The pressure at which Sr2ZrHfO6 (Fm-3m) reaches a target band gap

At which pressure does the band gap of Sr2ZrHfO6 (Fm-3m) come to 3.527 eV? We accept results within 0.007 eV. The calculations use PBEsol in GPAW. Only the following settings are possible for the runs: 0, 5, 10 and 15 GPa.

We begin with a run at 10 GPa. It gives 3.571 eV. The result is too high. One run is not enough to show the direction. So we also run at 5 GPa, which gives 3.527 eV. This is within the tolerance of the target, so the search ends.